We look for the share of S replaced by Se that gives Li3SbS3 (R-3) a volume per atom of 21.0 Å³, within 0.1 Å³. Each run is a PET-OMat-S calculation in UPET 0.3.1. Runs were possible at a fixed set of settings only. These were 0, 16.7, 50, 83.3 and 100 %.

A first calculation at 50 % gives 22.1 Å³. The result is above the target. We need a second point to learn the direction. At 100 %, we get 23.4 Å³. A linear estimate from the last two results points to about 8 %. We run the closest setting, 0 %, and get 20.7 Å³. Fitting a straight line to the last two runs gives about 11 %. So the next run is at 16.7 %. It gives 21.2 Å³. The best the search can offer is 16.7 %, with 21.2 Å³. It is not within the tolerance. The target of 21.0 Å³ lies between the results for the neighbouring settings 0 % and 16.7 %. On a straight line between those results, it would be reached at about 10 %.